### Finding the share of Te replaced by S that gives Bi2Sb2Te3Se3 (Cm) the wanted density

The question here is which share of Te replaced by S gives Bi2Sb2Te3Se3 (Cm) a density of 7.039 g/cm³, within 0.040 g/cm³, and we settled it with PBE+D3(BJ) calculations in VASP 6.6.1. Calculations are available only at 0, 16.7, 66.7, 83.3 and 100 %, so the answer is limited to these settings.

The first run, at 66.7 %, gives 6.641 g/cm³. Since the value is too low and one run cannot tell which way to go, we checked 83.3 % as well and found 6.508 g/cm³. A straight line through the last two runs reaches the target at about 17 %. The nearest available setting is 16.7 %, which gives 7.013 g/cm³. The target, 7.039 g/cm³, is thus reached within the tolerance after three runs, and the search ends.